**Which biaxial strain in the (111) plane yields the wanted in-plane stress in LuH2 (fluorite)**

At what biaxial strain in the (111) plane does the in-plane stress of LuH2 (fluorite) reach 2.40 GPa, within 0.20 GPa? Calculations with r2SCAN in VASP answer this. The available settings are -1, -0.5, +0.5 and +1 %. No others can be computed.

The first run, at -0.5 %, gives -1.24 GPa.

The result is too low, and more stretching needs more tensile stress. So +1 % is the next setting. It yields 2.31 GPa. That is within the tolerance, so no further run is needed. Total: two runs.